The goal is to find the biaxial strain in the (0001) plane at which the minimum direct gap of Li2TaNbO6 (R-3) comes to 2.70 eV, give or take 0.01 eV. The tool for this is PBEsol, run in VASP. Runs were possible at a fixed set of values, namely 0, +1.5, +3 and +4.5 %.

We start at 0 %. The result is 2.97 eV. The first run sat at one end of the range of settings, and its result came out too high. That leaves settings on one side only. The next run, at +3 %, gives 2.83 eV. Drawing a straight line through the last two results points to about +5.8 %. The closest setting we can use is +4.5 %. It gives 2.70 eV. This meets the target closely enough, and the search ends.